**Screening crystals of space group Immm by maximum zone-centre phonon frequency without LO shift**

Which of 12 crystals of space group Immm has a maximum zone-centre phonon frequency without LO shift of 295.9 cm⁻¹, within 20.0 cm⁻¹? You calculate the maximum zone-centre phonon frequency without LO shift for one candidate at a time with PET-MAD-S 1.6 in UPET 0.3.1. For each candidate we already know the volume per atom from previous calculations, as the table shows.

```
candidate	volume per atom (Å³)
Zn2Al3	15.6
Al2GaN3	8.6
GaIn2S3	21.2
Ag2PdO2	13.7
Y2In3N5	13.4
Y2Ga3N5	11.7
AuPd2	15.9
Rb2NiTe2	33.5
ZrTi2N3	10.5
Zr3CN2	12.5
Y2Al3N5	11.1
YSc4N5	12.0
```

Earlier results for crystals of space group Immm show that a larger volume per atom mostly goes with a lower maximum zone-centre phonon frequency without LO shift. We use this to choose the next candidate.

First you compute Al2GaN3 and get 649.2 cm⁻¹. Since the value exceeds the target, AuPd2 comes next, with a larger volume per atom of 15.9 Å³. It gives 170.4 cm⁻¹. From a linear estimate, the target sits at a volume per atom of about 14.0 Å³. Ag2PdO2, with 13.7 Å³, is the nearest candidate left and gives 501.4 cm⁻¹. A straight line through the two latest results reaches the target at a volume per atom of about 15.1 Å³. The best match left is Zn2Al3 (15.6 Å³), and it yields 293.3 cm⁻¹. The value is close enough to 295.9 cm⁻¹, so this crystal is the answer.